Which of the point defects in crystals that contain nitrogen has the wanted substitution energy?

Which of 15 point defects in crystals that contain nitrogen has a substitution energy of 1.819 eV, to within 0.200 eV? We calculate the substitution energy for one candidate at a time, using PBEsol in VASP 6.6.1.

We start from what earlier calculations have already established, namely the change in volume per atom of each candidate, given in the table that follows.

```
candidate  crystal structure                                                             defect  change in volume (%)
TaN                  WC type                                         Zr-doped, cell of 36 atoms                 0.675
V3Ga3N8                  P-6                                          C-doped, cell of 28 atoms                 0.530
ZrTi2N3               I4/mmm                                         Sn-doped, cell of 30 atoms                 2.276
WN                    P6_3mc                                         In-doped, cell of 32 atoms                 1.485
WMo3N4                 P-3m1                                          P-doped, cell of 32 atoms                 2.930
AlGaPN                    Pm                                          C-doped, cell of 32 atoms                -0.270
TaNbCN                   R3m                                          W-doped, cell of 28 atoms                -0.301
HfPN3                   Amm2                                         Si-doped, cell of 30 atoms                 0.951
Si2GeN4                   Cc                                         Bi-doped, cell of 28 atoms                 4.898
GaAl3N4                   Cm                                         Ge-doped, cell of 32 atoms                 1.189
Sc4AlN5                 I4/m                                         Ti-doped, cell of 30 atoms                -1.589
GaIn5N6                 P31m                                         Zn-doped, cell of 36 atoms                -1.315
Sc2AlInN4             I4/mmm                                          O-doped, cell of 32 atoms                 0.032
Ti8N5                  P-4m2                                          O-doped, cell of 26 atoms                -0.118
ScAlGaN3                I4mm  Sn-doped, −2% biaxial strain in the (001) plane, cell of 30 atoms                 3.546
```

Among point defects in crystals that contain nitrogen, earlier results show that a larger change in volume per atom mostly goes with a higher substitution energy. This trend helps us decide which candidate to try next.

Beginning with Ti-doped Sc4AlN5, we find 0.098 eV.

We are below the target and therefore move to a larger change in volume per atom. For W-doped TaNbCN, at -0.301 %, we find 1.929 eV.

This crystal is therefore the one we were looking for.